### Value of strain along [110] under uniaxial stress giving a required density for Ba3Ti2TaO9 (P4/mmm)

Runs with PBE in VASP determine at which strain along [110] under uniaxial stress the density of Ba3Ti2TaO9 (P4/mmm) comes to 6.73 g/cm³, within 0.01 g/cm³. Runs are possible only at the following settings: -1, 0, +1 and +2 %.

At 0 % the result is 6.80 g/cm³. So far the result is too high, and because stretching a crystal usually lowers its density, the search moves to +2 %: 6.73 g/cm³. This is within the tolerance. The search is complete after two runs.